The task is to find a crystal with a mean nearest-neighbour distance of 2.564 Å among 13 crystals that contain titanium. A result within 0.030 Å counts. We run PET-OMat-S in UPET 0.3.1, one candidate at a time.

Below is the known mean atomic mass of each candidate.

| candidate | structure | mean atomic mass (u) |
|---|---|---|
| TiMoCN | P3m1 | 42.46 |
| ZrTi | P-3m1 | 69.55 |
| ZrTi2TaSi4 | Cmmm | 60.03 |
| ZrHf2TiO8 | P-4m2 | 52.01 |
| Ti2Co3PtSi2 | Pm | 65.47 |
| Sr2ZrTiO6 | Pmm2 | 41.03 |
| Ti2V2SiGe | P4mm | 49.72 |
| TiNbAl2Ni4 | P4/mmm | 53.69 |
| TiTa2VSi4 | P2/m | 71.63 |
| Ti4In2BO | P-3m1 | 55.99 |
| HfTi3ZnAu | Cm | 97.41 |
| HfTi5O6 | P-6 | 42.82 |
| TiNb | CsCl type | 70.39 |

For crystals that contain titanium, past results show a trend. When the mean atomic mass is higher, the mean nearest-neighbour distance is mostly larger as well. We let this guide the search. First up: ZrTi2TaSi4. We get a mean nearest-neighbour distance of 2.630 Å. Since the value exceeds the target, the next candidate should have a lower mean atomic mass. This is TiNbAl2Ni4, at 53.69 u, which yields 2.564 Å. This crystal is the one we were looking for.